I wanted to find which of 10 crystals that contain nickel has a transverse speed of sound of 3.17 km/s, within 0.02 km/s, calculating the transverse speed of sound for one candidate at a time with MEAM in LAMMPS 22 Jul 2025.

The volume per atom of each candidate is known from earlier calculations and is listed below.

| candidate | volume per atom (Å³) |
|---|---|
| FeCo4Ni3 (P3m1) | 11.112 |
| FeCoNi2 (P4mm) | 11.229 |
| Fe2CoNi5 (Pmmm) | 11.246 |
| Ti3Ni5 (Amm2) | 12.828 |
| Fe2Co3Ni3 (Pmmm) | 11.270 |
| CoNi2 (C2/m) | 10.986 |
| Fe2Ni (I4/mmm) | 11.613 |
| MnCo2Ni (Pmm2) | 11.254 |
| Fe3Co2Ni (P2/m) | 11.594 |
| Ni3Pd2 (C2/m) | 12.685 |

Earlier results for crystals that contain nickel show that those with a larger volume per atom mostly have a lower transverse speed of sound. I use this to guide the choice. Starting candidate: Fe3Co2Ni, result 2.83 km/s. The result is below the target. Next came CoNi2, with a smaller volume per atom of 10.986 Å³, which gave 3.23 km/s. By a linear estimate from the last two results, the target corresponds to a volume per atom near 11.077 Å³. The closest candidate left is FeCo4Ni3, at 11.112 Å³. It gave 3.16 km/s. That matches the target of 3.17 km/s within the tolerance, so this is the crystal I was after.